Among 9 crystals of the CsCl type, we seek one whose lattice parameter a is 2.8500 Å, to within 0.0090 Å. Runs in VASP with BEEF-vdW give the lattice parameter a candidate by candidate. The table gives the known mean atomic mass of each candidate.

| candidate | mean atomic mass (u) |
|---|---|
| AuPt | 196.03 |
| FeSn | 87.28 |
| VW | 117.39 |
| FeCo | 57.39 |
| AuPd | 151.69 |
| PbTe | 167.40 |
| NiAu | 127.83 |
| VMo | 73.45 |
| VRe | 118.58 |

Earlier results for crystals of the CsCl type show a trend: the mean atomic masses and lattice parameters a mostly rise together. This trend steers the choice of the next candidate.

The search begins with NiAu, whose lattice parameter a is 3.0866 Å. That is too high, so the next candidate has a lower mean atomic mass: FeSn, at 87.28 u. It gives 3.1376 Å. The result for FeSn moves away from the target, against the rule of thumb, so the mean atomic mass does not decide everything. Since the value is too high, we choose FeCo, whose mean atomic mass is lower at 57.39 u. Its result is 2.8518 Å. This is the crystal sought. The search takes three runs in all.